The task is to find, among 14 crystals that contain oxygen, one with an effective electron mass of 0.54 mₑ, within 0.03 mₑ. Candidates are calculated one by one with HSE06 in VASP. Structures: relaxed first with r2SCAN, a separate method.

Below is the band gap for each candidate, taken from earlier calculations.

| candidate | structure | band gap (eV) |
|---|---|---|
| NaBO2 | I-42d | 8.2 |
| CaMgC2O6 | R-3 | 7.2 |
| ZrSi2GeO8 | Pm | 3.2 |
| CaCdC2O6 | R-3 | 5.5 |
| Pb2SO5 | C2/m | 4.3 |
| K2TaNbO6 | Cm | 3.5 |
| AgBO2 | I-42d | 2.9 |
| Pb4TeSO10 | Cm | 2.9 |
| Al2CO | R-3m | 1.8 |
| Al2CO | I-42d | 2.9 |
| TiSi2GeO8 | Pm | 3.0 |
| CaZnC2O6 | R-3 | 6.2 |
| LaCdPO | R-3m | 2.1 |
| AgPO3 | R-3 | 2.9 |

Earlier results for crystals that contain oxygen show a trend. Those with a larger band gap mostly have a larger effective electron mass. This guides the choice. Pb2SO5 is calculated first. It gives 0.58 mₑ. The last result is too high. So a crystal with a smaller band gap is next: K2TaNbO6, with 3.5 eV. It gives 0.58 mₑ. Since the result is too high, the next candidate has a smaller band gap. This is TiSi2GeO8, with 3.0 eV. Its result: 1.07 mₑ. For TiSi2GeO8 the value went the wrong way. The rule of thumb failed here. The band gap is not the only factor. The search continues. Since the result is too high, the next candidate has a smaller band gap. This is Al2CO (R-3m), with 1.8 eV. Its result: 0.30 mₑ. By a linear estimate the target lies at a band gap near 2.2 eV. Among those left, LaCdPO is closest (2.1 eV). Its result: 0.48 mₑ. The value falls short. The choice moves to a larger band gap: Pb4TeSO10, at 2.9 eV. It gives 0.54 mₑ. The result is within the tolerance. The search ends with this crystal.